Our aim was to find a candidate among 10 crystals of space group I-4m2 with a minimum direct gap within 0.060 eV of 1.684 eV. The calculations were done one crystal at a time in CP2K with LDA. The table below lists the volume per atom of each candidate, taken from earlier calculations.

| candidate | volume per atom (Å³) |
|---|---|
| VGaSi2O8 | 9.17 |
| VInSi2O8 | 9.89 |
| AlIn2Sb3 | 31.83 |
| Al2InN3 | 11.70 |
| AlGa2Sb3 | 27.99 |
| Al2GaP3 | 19.91 |
| SiGe4 | 21.32 |
| ScGeSe2I | 28.80 |
| Si4Sn | 21.89 |
| Zn2CdS3 | 20.46 |

Earlier results for crystals of space group I-4m2 show that those with a larger volume per atom mostly have a smaller minimum direct gap. We used this to guide which candidate to try.

The first candidate is AlGa2Sb3, and its minimum direct gap comes out as 0.499 eV. Since this is too low, the next candidate should have a smaller volume per atom. We chose Al2InN3 (11.70 Å³) and got 1.940 eV. This is higher than we want, so we went to Zn2CdS3, whose volume per atom of 20.46 Å³ is larger. We get 1.475 eV. The result is too low. Al2GaP3, with a volume per atom of 19.91 Å³, is a candidate with a smaller volume per atom, and it gives 1.712 eV. That is close enough, so this is the one.